**The strain along [100] under uniaxial stress at which LiAg3Br2Cl2 (P4mm) attains a specified volume per atom**

This brief records a search for the strain along [100] under uniaxial stress that brings the volume per atom of LiAg3Br2Cl2 (P4mm) to 22.437 Å³, to within 0.005 Å³, using GFN1-xTB as implemented in tblite 0.8.0. The admissible settings are limited to -2, -1, 0, +1 and +2 %.

The run at -2 % returns 22.327 Å³. At this stage the result is too low. It is known that stretching a crystal usually gives it more volume. The search therefore moves to 0 %, where the value is 22.391 Å³. On a linear estimate from the last two runs, about +1.4 % is required. The run at +1 %, closest to this, gives 22.416 Å³. A linear estimate from the last two results places the target near +1.8 %. At +2 %, the closest setting available, the value is 22.437 Å³. With 22.437 Å³ at +2 %, the requirement is satisfied. In all, four runs were made.

The complete record of runs, in the order in which they were made, is as follows.

```
strain (%)  volume per atom (Å³)
-2                        22.327
0                         22.391
1                         22.416
2                         22.437
```